**Screening crystals of two elements for a wanted minimum direct gap**

Using PBEsol in VASP, we calculate the minimum direct gap of 9 crystals of two elements one by one until one comes within 0.200 eV of 6.942 eV. Here is the formation energy of each candidate, taken from earlier calculations.

| candidate | formation energy (eV/atom) |
|---|---|
| BaF2 (Pnma) | -3.898 |
| ZrO2 (P2_1/c) | -3.570 |
| Sn2O3 (P2_1/c) | -1.575 |
| Y2O3 (P-3m1) | -3.653 |
| TiO2 (P6_3/mmc) | -3.048 |
| GaSe (Pnnm) | -0.460 |
| Si11Ge (Cm) | 0.013 |
| TlS (I4/mcm) | -0.214 |
| OsSi (P2_13) | -0.414 |

Earlier results for crystals of two elements show that those with a higher formation energy mostly have a smaller minimum direct gap. We use that to pick the next candidate.

1. The first candidate is Y2O3, and its minimum direct gap comes out as 4.532 eV.
2. That is too low. The next candidate, BaF2, has a lower formation energy (-3.898 eV/atom) and gives 7.013 eV.

This crystal meets the target of 6.942 eV within the tolerance, and the search ends.